Among 16 crystals that contain tellurium, one with a Fermi velocity of 4.8 ×10⁵ m/s is sought, within 0.3 ×10⁵ m/s. The Fermi velocity comes from LDA runs in SIESTA, one candidate after the other. All geometries come from an earlier relaxation with PBE+D3(BJ).

The table lists the known mean atomic mass for each candidate.

```
candidate           mean atomic mass (u)
HfTeSe (P3m1)                        128
PdTe2 (CdI2 type)                    121
RhTe2 (CdI2 type)                    119
BiTe (zinc blende)                   168
Cu2TeS (P4mm)                         72
BiTe (rock salt)                     168
TaTe2 (R-3m)                         145
SnTeSe (P3m1)                        108
BeSiTeC (R3m)                         44
ZrTe2 (CdI2 type)                    115
BiTe (R-3m)                          168
TiTeS (P3m1)                          69
ZrTeSe (P3m1)                         99
NiTeSe (P3m1)                         88
Cu2TeSe (Pmm2)                        83
IrTe2 (CdI2 type)                    149
```

The choice is guided by earlier results for crystals that contain tellurium: where the mean atomic mass is higher, the Fermi velocity is mostly higher as well. The search starts with BiTe (zinc blende), which gives 6.3 ×10⁵ m/s. Too high. Next comes IrTe2, with a lower mean atomic mass of 149 u. Result: 5.8 ×10⁵ m/s. The last two results, joined by a straight line, reach the target at a mean atomic mass of about 111 u. Of those left, SnTeSe (108 u) is closest. It gives 7.5 ×10⁵ m/s. The result for SnTeSe moved away from the target, against the rule of thumb. So the mean atomic mass is not all that counts. The search continues. Since the value is too high, TiTeS is tried next for its lower mean atomic mass of 69 u. It gives 3.2 ×10⁵ m/s. Linear estimate: a mean atomic mass of about 84 u. Nearest remaining candidate: Cu2TeSe, at 83 u. Result: 5.3 ×10⁵ m/s. The last result is too high. A lower mean atomic mass points to Cu2TeS (72 u), which gives 4.7 ×10⁵ m/s. This crystal meets the target of 4.8 ×10⁵ m/s, and the search ends after six runs.